Using VASP 6.6.1 with MS2, we screen 11 crystals that contain aluminium one by one for a formation energy of 0.50 eV/atom within 0.05 eV/atom. The volume per atom of each candidate is known from earlier calculations, as listed below.

```json
[
  {"candidate": "Sc3AlGaN5", "structure": "Cm", "volume per atom (Å³)": 10.5},
  {"candidate": "AlW2C", "structure": "P6_3/mmc", "volume per atom (Å³)": 12.9},
  {"candidate": "Mg2AlTl", "structure": "F-43m", "volume per atom (Å³)": 22.1},
  {"candidate": "Al4AsP3", "structure": "Amm2", "volume per atom (Å³)": 21.0},
  {"candidate": "MgAl", "structure": "Fd-3m", "volume per atom (Å³)": 19.1},
  {"candidate": "Al2Ir", "structure": "antifluorite", "volume per atom (Å³)": 16.6},
  {"candidate": "ScAl2Ga2N5", "structure": "R3m", "volume per atom (Å³)": 11.5},
  {"candidate": "Y2AlInN4", "structure": "I-4m2", "volume per atom (Å³)": 12.7},
  {"candidate": "AlTc2", "structure": "I4/mmm", "volume per atom (Å³)": 13.8},
  {"candidate": "LaAl6", "structure": "Pm-3m", "volume per atom (Å³)": 31.3},
  {"candidate": "Al3InAsP3", "structure": "Pmm2", "volume per atom (Å³)": 22.2}
]
```

Earlier results show that crystals that contain aluminium with a larger volume per atom mostly have a higher formation energy. The selection follows this trend.

Al4AsP3 is tried first, with a formation energy of −0.71 eV/atom. Since the value lies below the target, we turn to LaAl6, whose volume per atom is larger at 31.3 Å³. It gives 0.48 eV/atom. With this result, the crystal matching 0.50 eV/atom is found.